**Crystals of four elements with a prescribed band gap**

Which of 14 crystals of four elements reaches a band gap of 1.050 eV, within 0.200 eV? Each candidate is calculated in turn with TASK in VASP 6.6.1. Structural relaxation had been carried out separately, with r2SCAN. The mean atomic mass of each candidate is already known and is listed below.

| candidate | structure | mean atomic mass (u) |
|---|---|---|
| MgHg2Se2S | P3m1 | 103 |
| BaZrAl2O6 | P4/mmm | 38 |
| Mg3Zn3Se2S4 | P3m1 | 46 |
| MgZn2Se2S | P3m1 | 58 |
| La2AlInO6 | R-3 | 52 |
| Hg2GeSnAs4 | I-4 | 112 |
| Ba2TaFeO6 | Fm-3m | 61 |
| SrNiS2O | Cmcm | 45 |
| Ga3InAs2P2 | P3m1 | 67 |
| TiMnAlPt | F-43m | 81 |
| Mg2Zn3SeS4 | I-4m2 | 45 |
| Al2InSbP2 | Cm | 59 |
| AlIn5As3P3 | P3m1 | 77 |
| MgCd2Se2S | P3m1 | 73 |

Since earlier results for crystals of four elements mostly pair a higher mean atomic mass with a smaller band gap, the search is steered accordingly.

The first candidate is BaZrAl2O6, with a band gap of 2.590 eV.

Since the result lies above the target, the next candidate should have a higher mean atomic mass. The choice is MgZn2Se2S (58 u), giving 1.121 eV.

After two runs, MgZn2Se2S gives 1.121 eV and so meets the target.